**A search among crystals that contain iodine for a given band gap**

We searched among 10 crystals that contain iodine for one with a band gap of 0.64 eV, within 0.06 eV, calculating the band gap with rev-vdW-DF2 in VASP 6.6.1 for one candidate at a time. The table below lists the mean nearest-neighbour distance of each candidate, as known from earlier calculations.

| candidate | mean nearest-neighbour distance (Å) |
|---|---|
| Sr3SnI8 (P3m1) | 3.263 |
| CdSnI3Br (Cm) | 2.968 |
| ScAuIN (R3m) | 2.493 |
| NbPI (P-6m2) | 2.650 |
| W2As2IBr (Pm) | 2.620 |
| SnI4 (P-43m) | 2.715 |
| AsI3 (P6_3) | 2.645 |
| Sn2SbS2I3 (Cmcm) | 2.907 |
| IN2O (R-3m) | 2.018 |
| NbAsI (P-6m2) | 2.734 |

Earlier results for crystals that contain iodine show that those with a larger mean nearest-neighbour distance mostly also have a larger band gap, and this trend guided the choice among the candidates.

The search started with ScAuIN, whose band gap comes out as 0.00 eV. The value falls short of the target, and we therefore selected SnI4, whose mean nearest-neighbour distance of 2.715 Å is larger. Its calculation gives 0.48 eV. A straight line through the last two results puts the target at a mean nearest-neighbour distance of about 2.789 Å. Of the candidates left, NbAsI comes nearest, with 2.734 Å. It gives 0.00 eV. The result for NbAsI did not follow the expected trend and moved away from the target, a reminder that the mean nearest-neighbour distance is not all that matters. The search went on from there. As the value lies below the target, the search continued with CdSnI3Br, which has a larger mean nearest-neighbour distance of 2.968 Å and gives 1.61 eV. Going by a linear estimate through the last two results, the target lies at a mean nearest-neighbour distance near 2.827 Å. Among the remaining crystals, Sn2SbS2I3 is closest with 2.907 Å, and it gives 0.66 eV. This crystal is therefore the one sought, and the search ended after five runs.